### Matching a target ionisation energy within films with (001) faces

Goal: among 10 films with (001) faces, find one whose ionisation energy is 5.883 eV, allowing 0.100 eV either way. We run LDA in VASP 6.6.1 for one candidate at a time. The structures used here come from an earlier relaxation with PBE. For each candidate, the band gap is already known from earlier calculations:

```
candidate	crystal structure	film	band gap (eV)
SiO2(001)	P4_12_12	7.1 Å	3.4
SiGeO4(001)	P2_1	21.4 Å	2.4
HfO2(001)	Pbca	5.1 Å	3.0
Sc2AlN3(001)	Immm	18.5 Å	0.6
ScGaO3(001)	C2/m	11.7 Å	2.4
BiSeCl(001)	Pnma	15.6 Å	1.5
Zr3HfO8(001)	Immm	10.4 Å	2.5
BaO2(001)	I4/mmm	3.5 Å	2.5
ZrO2(001)	P2_1/c	5.3 Å	3.8
ScTaO4(001)	P2/c	5.1 Å	2.8
```

To choose among the candidates, we lean on earlier results for films with (001) faces. In those, a larger band gap mostly came with a higher ionisation energy.

The first candidate, Sc2AlN3(001), gives 3.709 eV. Since that falls short, we go for a larger band gap. SiGeO4(001), with a band gap of 2.4 eV, gives 8.346 eV. Drawing a straight line through the last two points, the target should be near a band gap of 1.4 eV. We take BiSeCl(001) (1.5 eV), the nearest one left, and get 6.261 eV. The search ends here. From the numbers so far and the rule guiding the search, the crystal we want needs a band gap somewhere between 0.6 eV and 1.5 eV. None of the candidates still untested falls in that range, so we are stopping. The best we saw was BiSeCl(001), with 6.261 eV.